Search for a target band gap among crystals that contain arsenic

Among 16 crystals that contain arsenic, we searched for one with a band gap of 0.68 eV to within 0.06 eV. Each candidate was calculated in turn with RPBE+D3 as implemented in GPAW. The geometries come from an earlier relaxation with PBE. The following table lists the mean atomic mass, which is known for every candidate.

```
candidate,mean atomic mass (u)
Al3In2As3P2 (Cm),60
AlGa2As3 (P6_3mc),65
Al3InAs2P2 (Pmm2),51
GaAsO4 (P3_121),35
Al3GaInAs3P2 (Cm),55
La12AlGaAs2 (I4/mmm),120
AlGa2AsN2 (I-4m2),45
In4Sb3As (I-42m),112
AlGa2In2As5 (Cm),77
Al2InAs2P (Imm2),58
Al5InAs3N3 (P3m1),43
AlIn5As6 (P3m1),88
Al3Ga3Bi2As4 (Cm),84
CsBa2AsBr2 (P-6m2),107
La6GaAs (P4/mmm),122
Al3GaAs2P2 (Pmm2),45
```

Earlier results for crystals that contain arsenic show that those with a higher mean atomic mass mostly have a smaller band gap. This trend guides the choice of candidates.

Al3Ga3Bi2As4 was calculated first and gave a band gap of 0.00 eV. The value was too low. The next candidate, AlGa2As3, has a lower mean atomic mass of 65 u, and it gave 0.66 eV. It is therefore the crystal that was looked for. The search required two runs.